### Matching of a target band gap within a set of crystals that contain nitrogen

A band gap of 1.53 eV, within 0.10 eV, is sought among 8 crystals that contain nitrogen. For this purpose, the candidates are calculated individually with Quantum ESPRESSO at the PBE level. Prior to these calculations, all structures had been relaxed with PBEsol.

The mean atomic mass of each candidate is already known and is listed in the following table.

\begin{tabular}{lrr}
\hline
candidate & structure & mean atomic mass (u) \\
\hline
ScInN2 & Pm & 46.9 \\
AlBPN & I2\_12\_12\_1 & 20.7 \\
HfMoCN & P3m1 & 75.1 \\
HfTi3CN3 & P4mm & 47.0 \\
Al2GaN3 & P3m1 & 27.6 \\
HfAl2WN4 & P3m1 & 59.0 \\
Zr3N4 & I-43d & 47.1 \\
AlN & rock salt & 20.5 \\
\hline
\end{tabular}

For crystals that contain nitrogen, a higher mean atomic mass has been found in earlier results to go mostly with a smaller band gap, and the selection was guided accordingly. The calculation for HfTi3CN3, chosen as the first candidate, gives 0.00 eV. With the result below the target, Al2GaN3 is selected next for its lower mean atomic mass of 27.6 u. This yields 2.97 eV. With the result above the target, ScInN2 is selected next for its higher mean atomic mass of 46.9 u. This yields 1.50 eV. This is within the tolerance of the target, 1.53 eV, and this crystal is therefore identified as the one sought. The search ended after three runs.